Search over strain along [100] under uniaxial stress for TaNbN2 (C2): the band gap should come to 0.479 eV within 0.003 eV. Calculations: PBE, VASP 6.6.1. Calculations can be done at -3.6, -2.4, -1.2 and 0 % only.

Starting at 0 %, the result is 0.485 eV. First run at an extreme setting: the value is too high. All remaining settings lie on one side of it. Next is -1.2 %, with a result of 0.478 eV.

That lies close enough to the target of 0.479 eV, and the search stops here after two runs. By interpolation, 0.479 eV exactly would fall at about -1.03 %.